The study searches 10 crystals of space group I-42m for one with a mean nearest-neighbour distance of 2.267 Å, within 0.030 Å. We compute the mean nearest-neighbour distance for one candidate after another, using PET-OMat-S in UPET 0.3.1.

Each candidate comes with a known mean atomic mass, listed below.

| candidate | mean atomic mass (u) |
|---|---|
| KLaTi2O6 | 37.0 |
| Mg2GaAgS4 | 44.3 |
| LiGa2CuTe4 | 90.0 |
| CdCu2SiS4 | 49.5 |
| Li2TiCu2S4 | 35.2 |
| AlFe6AsN2 | 46.5 |
| In2HgTe4 | 134.4 |
| MgGePb2N4 | 70.9 |
| Ga2InCuTe4 | 103.5 |
| CdAg2SnSe4 | 95.3 |

The choice follows a trend in earlier results for crystals of space group I-42m: a higher mean atomic mass usually comes with a larger mean nearest-neighbour distance. In2HgTe4 comes first and gives 2.861 Å. Too high. The next candidate, CdCu2SiS4, has a lower mean atomic mass (49.5 u) and yields 2.252 Å. The search therefore ends with this crystal after two runs.